Here we search for the pressure that brings the volume per atom of CaY2CrO6 (R-3) to 12.3 Å³, to within 0.1 Å³. Each trial is a calculation with PET-OMat-S in UPET. Only 0, 4, 8 and 12 GPa are available as settings for the runs, and any answer must be chosen from among them.

At 0 GPa, the starting point of the search, the result is 13.1 Å³. Since the result so far is too high and since pressure lowers the volume per atom, the sensible next step is 4 GPa. Running it gives 12.7 Å³. The last two runs define a straight line that crosses the target at around 8.0 GPa. At 8 GPa, the closest setting to that, the result is 12.3 Å³. The result lies within the tolerance, which means the search is finished. Reaching 12.3 Å³ took three runs.

Before moving on, let us collect the runs we have just described in one table, keeping the order in which they were done.

\begin{tabular}{lr}
\hline
pressure (GPa) & volume per atom (Å³) \\
\hline
0 & 13.1 \\
4 & 12.7 \\
8 & 12.3 \\
\hline
\end{tabular}